The search seeks, among 12 crystals that contain aluminium, one with a transverse speed of sound of 3.22 km/s to within 0.07 km/s, calculating each candidate in turn with SevenNet-l3i5 in SevenNet 0.13.0.

For each candidate, the mean nearest-neighbour distance from earlier calculations is as follows.

| candidate | mean nearest-neighbour distance (Å) |
|---|---|
| NbAlPb2O6 (Fm-3m) | 2.13 |
| ScAlGaInO6 (Cm) | 1.88 |
| AlGa3In2Sb6 (Cm) | 2.72 |
| YScAl2N4 (P2/m) | 2.15 |
| Al2Ga2As3P (Fmm2) | 2.42 |
| Y6AlN7 (C2/m) | 2.32 |
| LaAlGe (I4_1md) | 2.76 |
| Mo2AlC (P-6m2) | 2.33 |
| AlGaIn2S5O (Cm) | 2.30 |
| Y6Al2O (Fm-3m) | 2.58 |
| Zr10AlIn6Sn (P-31m) | 2.95 |
| Al10GaInAs12 (Amm2) | 2.49 |

The choice is guided by earlier results for crystals that contain aluminium, in which the transverse speed of sound is mostly lower where the mean nearest-neighbour distance is larger.

Starting with Al10GaInAs12, the result is 2.80 km/s. Too low, so the search turns to a smaller mean nearest-neighbour distance, choosing Y6AlN7 (2.32 Å), which gives 4.13 km/s. The last two results, joined by a straight line, point to a mean nearest-neighbour distance near 2.44 Å. Among those left, Al2Ga2As3P at 2.42 Å is closest, and it gives 2.80 km/s. A straight line through the last two results puts the target at a mean nearest-neighbour distance of about 2.39 Å. Of those left, Mo2AlC comes nearest (2.33 Å) and gives 3.23 km/s. The search ends here, as this crystal fulfils the requirement.